The question is which pressure gives Be (hcp) a maximum zone-centre phonon frequency without LO shift of 767 cm⁻¹, with a tolerance of 4 cm⁻¹. Runs with MACE-MPA-0 in MACE 0.3.16 settle it. Our calculations admit no settings other than 0, 2.5, 5 and 10 GPa.

The search opens with a run at 0 GPa. It yields 681 cm⁻¹.

An extreme setting starts the search, and its result falls short of the target. This leaves candidates on one side only. Among them, 5 GPa comes next and gives 729 cm⁻¹.

A straight line through the last two runs reaches the target at about 9.0 GPa. The nearest available setting is 10 GPa, and it gives 769 cm⁻¹.

The result is close enough to the target of 767 cm⁻¹, so no further run is needed.